# Finding the share of Ge replaced by C that gives Si2GeSn (Cm) a target volume per atom

The question here is at which share of Ge replaced by C the volume per atom of Si2GeSn (Cm) reaches 17.96 Å³, within 0.30 Å³, and we answer it with rev-vdW-DF2 calculations in CP2K. The settings open to us are 0, 33.3, 66.7 and 100 %, and no runs are possible in between.

Starting from 66.7 %, the result is 19.45 Å³. Because the result is too high and the trend is not yet known, a second calculation follows at 33.3 %, with 22.47 Å³. Since the last step took us further from the target, the next run is at 100 %, on the opposite side, and gives 17.82 Å³. That is close enough to the target of 17.96 Å³, and no further runs are needed.